The aim is to find the biaxial strain in the (001) plane at which CdSnSb2 (I-42d) has a mean nearest-neighbour distance of 2.823 Å, to within 0.001 Å. Calculations were performed with r2SCAN using VASP. Results exist for the settings -1.5, -0.75, 0, +0.75 and +1.5 % only. Intermediate settings were not computed.

The first run, at 0 %, gives 2.830 Å. As stretching a crystal usually moves its atoms apart, and the value obtained so far was too high, the search continued with -1.5 %. The result was 2.816 Å. A linear estimate from the last two results places the target near -0.75 %. The closest setting, -0.75 %, gives 2.823 Å. The result is close enough to 2.823 Å, so no further runs are needed. The search took three runs.